### Which of the crystals that contain barium has the density of states near the Fermi level I am after

Target: a density of states near the Fermi level of 0.131 states/eV per atom, within 0.010 states/eV per atom, among 15 crystals that contain barium. Calculations are LAK in VASP 6.6.1, one candidate per run. I used structures relaxed beforehand with PBE. The mean atomic mass is already known for every candidate and is listed below.

```
candidate           mean atomic mass (u)
BaSrTiRuO6 (P4mm)                   47.0
Ba2TiTaO6 (P4/mmm)                  59.9
Ba2FeMoO6 (Fm-3m)                   52.2
BaAs2 (P6/mmm)                      95.7
BaSrRu2O6 (P4/mmm)                  52.3
BaCr2Bi2O (P4/mmm)                 112.5
Ba2InReO6 (Fm-3m)                   67.2
Ba2TiWO6 (P4/mmm)                   60.2
BaSrZn2Ge2 (P-6m2)                  83.5
Ba2ZrTaO6 (P4/mmm)                  64.3
BaNi2SiGe (I4mm)                    71.1
BaCo2Bi2O (P4/mmm)                 114.9
BaCaFe2O6 (P4/mmm)                  38.5
BaSrIrO4 (I4mm)                     68.7
Ba2TiMoO6 (P4/mmm)                  51.4
```

From what I have seen before for crystals that contain barium, the mean atomic mass and the density of states near the Fermi level tend to rise together. I pick candidates on that basis.

First run: Ba2ZrTaO6, with a density of states near the Fermi level of 0.204 states/eV per atom. To bring the value down I chose Ba2TiMoO6, whose mean atomic mass of 51.4 u is lower. Its result is 0.258 states/eV per atom. With Ba2TiMoO6 the result got further from the target, so the mean atomic mass alone does not decide it. To bring the value down I chose BaCaFe2O6, whose mean atomic mass of 38.5 u is lower. Its result is 0.109 states/eV per atom. The linear estimate from the last two results is a mean atomic mass of about 40.4 u. The closest remaining candidate is BaSrTiRuO6, at 47.0 u, which gives 0.126 states/eV per atom. Good enough: this crystal meets the target, and it took four runs.